Target strain normal to the plane of ZrCo6SiGe5 (P6mm): scan over biaxial strain in the (0001) plane

The task was to find the biaxial strain in the (0001) plane at which the strain normal to the plane of ZrCo6SiGe5 (P6mm) reached 0.70 %, within 0.20 %. This was answered with calculations using MACE-MPA-0 in MACE 0.3.16. Runs were limited to -3, -1.5, +1.5 and +3 %, and the answer was sought among these settings only.

The first run, at +1.5 %, gave −0.79 %.

The value at that point was too low. Since a crystal that is stretched in a plane usually gets thinner across it, the next run used −3 %, which gave 1.71 %.

A linear estimate from the last two runs put the target at about −1.2 %, so we ran at −1.5 %, the closest setting available. It gave 0.83 %.

The search ended at −1.5 %, where the result of 0.83 % met the target. It had taken three runs.